To find the share of Br replaced by Cl at which CsRbSnBr6 (F-43m) has a lattice parameter a of 10.86 Å (within 0.04 Å), I did a series of PBE runs with VASP. Bear in mind that the only settings available for runs are 0, 33.3, 66.7, 83.3 and 100 %.

A first calculation at 0 % came out at 11.13 Å. The first run used a setting at one end of the range, and its result was too high. That leaves only the settings on one side, so I tried 33.3 % next, which gave 10.96 Å. Going by a straight line through the two most recent runs, the target should lie near 53 %. I used the nearest available setting, 66.7 %, which gave 10.78 Å. None of the available settings gets within the tolerance. The target of 10.86 Å sits between the results for 33.3 % and 66.7 %, adjacent settings, and the better of them is 66.7 % with 10.78 Å. A linear interpolation suggests the target would be reached at about 52 %.